For Ga3InSe3S (P3m1), we search for the biaxial strain in the (0001) plane that brings the density to 5.12 g/cm³, within 0.01 g/cm³. Each run uses PBE+D3(BJ) in GPAW. The available runs use -2.4, -1.6, -0.8 and 0 %, and nothing lies in between.

Starting at 0 %, we find 4.94 g/cm³. At this point the value is too low. The next run uses -0.8 %, because stretching a crystal usually lowers its density, and it gives 5.00 g/cm³.

Drawing a straight line through the last two results, we expect the target at about -2.40 %. The closest setting we can use is -2.4 %, which yields 5.11 g/cm³. With this value inside the tolerance, no further run is needed.